## Al3P2N (C222): choice of strain along [100] under uniaxial stress for a target mean nearest-neighbour distance

At what strain along [100] under uniaxial stress does the mean nearest-neighbour distance of Al3P2N (C222) reach 2.1004 Å, within 0.0005 Å? Calculations with MACE-MPA-0 in MACE 0.3.16 answer this. No setting other than -2, -1, 0, +1 and +2 % is open for a run.

The search starts at 0 %. The result there is 2.1014 Å.

A value that is too high calls for a change of setting. It is known that stretching a crystal usually moves its atoms apart. This points to −2 %. With −2 %, the value is 2.0966 Å.

Between −2 % and 0 % the value crosses the target. −1 % is chosen from that interval. The result there is 2.0989 Å.

Between −1 % and 0 % there is no further setting. The target of 2.1004 Å lies between their two results. Each misses it by more than the tolerance. The closer is 0 %, giving 2.1014 Å. A linear estimate places the target near −0.4 %.

The complete set of runs is tabulated here in sequence.

```
strain (%)	mean nearest-neighbour distance (Å)
0	2.1014
-2	2.0966
-1	2.0989
```